For Sr2ScNbO6 (I4/m), we look for the strain along [100] under uniaxial stress that gives a density of 5.27 g/cm³ within 0.01 g/cm³, using WC calculations in SIESTA. The setup permits runs at -1.5, 0, +1.5 and +3 %. No intermediate or further settings enter the calculation.

Starting at 0 %, we find 5.23 g/cm³. So far the value is too low. We know that stretching a crystal usually lowers its density. The next run therefore uses -1.5 % and returns 5.27 g/cm³. The result meets the target of 5.27 g/cm³ within the tolerance, so the search stops here.